At which pressure does the band gap of PbAs2S4 (Pnma) come to 0.433 eV? We accept results within 0.010 eV. The calculations use LDA in PySCF 2.15.1. The structures used here come from an earlier relaxation with PBE. Only the following settings are possible for the runs: 0, 1.5, 3 and 6 GPa.

We start at 0 GPa. The result is 0.685 eV. The search started at one end of the range, and the result was too high. That leaves only the settings on one side. I chose 1.5 GPa for the next run. The result was 0.599 eV. Fitting a straight line to the last two runs, we expect the target at about 4.4 GPa. We run at 3 GPa, as close as we can get. The result is 0.553 eV. A linear estimate from the last two runs gives about 6.9 GPa. The closest setting we have is 6 GPa. The run there gives 0.438 eV. That is close enough to the target of 0.433 eV. The search stops here.